For Ba3SrI4O2 (Cm) I wanted the strain along [010] under uniaxial stress at which the mean nearest-neighbour distance reaches 2.894 Å, within 0.001 Å. I searched for it with MACE-MPA-0 calculations in MACE 0.3.16. Runs can be done at -3.6, -2.4, -1.2 and 0 % and at no other setting.

I started at 0 %, which gave 2.902 Å.

At this point the result was too high. It is known that stretching a crystal usually moves its atoms apart, and that told me which side to search on. The next setting was −2.4 %, with a result of 2.894 Å. Since this lies within the tolerance, no further runs were needed. The search took two runs in total.